At which pressure does WMoO6 (P4/mmm) reach a volume per atom of 13.35 Å³, within 0.02 Å³? I worked this out with PET-MAD-S 1.6 calculations in UPET 0.3.1. The setup allows runs at 0, 2.5, 5 and 7.5 GPa, but not at any other setting.

I started at 7.5 GPa, which gave 13.21 Å³.
With the current value too low, and given that pressure lowers the volume per atom, the sensible next step was 5 GPa. It produced 13.35 Å³.
That was close enough, so the search ended after two runs.